Search over thickness of a film with (010) faces for a target mean nearest-neighbour distance of TaW2CN2 (Amm2)

This search looked for the thickness of a film with (010) faces that brought the mean nearest-neighbour distance of TaW2CN2 (Amm2) to 2.160 Å, within 0.004 Å, using PBE calculations in VASP. Runs were possible only at 4.4, 8.8, 13.2 and 17.6 Å.

A first run was made at 17.6 Å, giving 2.169 Å. The value from the first run, made at the edge of the available settings, was too high. This left settings on one side only. 13.2 Å came next and gave 2.158 Å. The run at 13.2 Å gave 2.158 Å, close enough to 2.160 Å, so no further runs were made. The search took two runs.